Among 14 crystals that contain calcium, a crystal with a Young's modulus of 71.69 GPa, within 7.00 GPa, is sought. Calculations with SevenNet-l3i5 in SevenNet are carried out for one candidate after another.

Earlier calculations provide the mean nearest-neighbour distance of every candidate. The values are shown below.

```
candidate	structure	mean nearest-neighbour distance (Å)
Ca2Hf4ZnSnO12	Immm	2.13
CaCdF4	Cmmm	2.26
Ca3BiN	Pm-3m	2.66
BaCaZr2O6	P4/mmm	2.26
Ca2NbAlO6	Fm-3m	2.07
Ca2ZrSnO6	Pm	2.11
SrCaZr2O6	Pmm2	2.15
BaCa5	C2/m	3.97
CaIrS2O	Cmcm	2.28
Ca2Zr2SO5	Pmn2_1	2.20
Ca9GeSn2O3	P-3m1	2.60
CaTaNO2	P4/mmm	2.17
Ca2ZnCdSe4	P4/mmm	2.90
CsCaF3	cubic perovskite	2.48
```

A trend known from earlier results for crystals that contain calcium was used: a larger mean nearest-neighbour distance mostly goes with a lower Young's modulus.

The calculation for the first candidate, Ca9GeSn2O3, yields 83.77 GPa. The last value lies above the target. Moving to a larger mean nearest-neighbour distance, Ca3BiN (2.66 Å) is calculated, and 87.77 GPa is obtained. Contrary to the rule of thumb, Ca3BiN lies further from the target. The mean nearest-neighbour distance alone therefore does not decide the result, and the search goes on. A crystal with a larger mean nearest-neighbour distance is required, as the last value is too high. Ca2ZnCdSe4, whose mean nearest-neighbour distance is 2.90 Å, yields 68.50 GPa. The target of 71.69 GPa is matched within the tolerance by this crystal, and the search was closed after three runs.